Log: lattice parameter a of YCu (CsCl type) as a function of share of Cu replaced by In

Question for this entry: at which share of Cu replaced by In does the lattice parameter a of YCu (CsCl type) come to 3.645 Å (within 0.010 Å)? I answer it with r2SCAN runs in the unnamed code. Runs are possible at 0, 25, 50, 75 and 100 % and at no other setting.

At 100 % the result is 3.754 Å. My starting point was already at the end of the range, and the result there was too high. That leaves only one direction to go, so the next run was 75 %, which gave 3.703 Å. The linear estimate from the last two runs is about 47 %. I used 50 %, the closest setting, and got 3.641 Å. Close enough to 3.645 Å. Search done.